Looking for a target mean nearest-neighbour distance among crystals of four elements

We are looking for a crystal among 12 crystals of four elements with a mean nearest-neighbour distance of 2.076 Å, give or take 0.030 Å. Each candidate is calculated in turn with PET-OMat-S in UPET 0.3.1. The mean atomic mass is already known for every candidate, as listed below.

```
candidate             mean atomic mass (u)
GaIn2TlSb4 (Pm)                     123.85
Cd2SiGeAs4 (I-4)                     78.15
TiTa3Nb2C3 (Cm)                      90.28
Cd4TeSe2S (Pmm2)                     95.91
LiMg14BiO16 (P4/mmm)                 25.38
HfSnPb2S6 (Pmm2)                     90.40
MnGaFeAs (P2_1)                      63.86
La2ScAlO6 (P4/mmm)                   44.58
Cs4NbBiBr12 (R-3m)                   99.58
CoPt3SiGe3 (Pm)                     111.27
ZrTaIr2Si2 (Pmn2_1)                 118.80
Cd4Te2SeS (Amm2)                    101.98
```

In earlier results for crystals of four elements, the crystals with a larger mean nearest-neighbour distance were mostly the ones with a higher mean atomic mass, so we use the mean atomic mass to guide the search. First up is GaIn2TlSb4, with a mean nearest-neighbour distance of 2.796 Å. Too high, so the next candidate should have a lower mean atomic mass. We take La2ScAlO6 (44.58 u) and get 2.088 Å. The result falls inside the tolerance, so this crystal is the one we were after.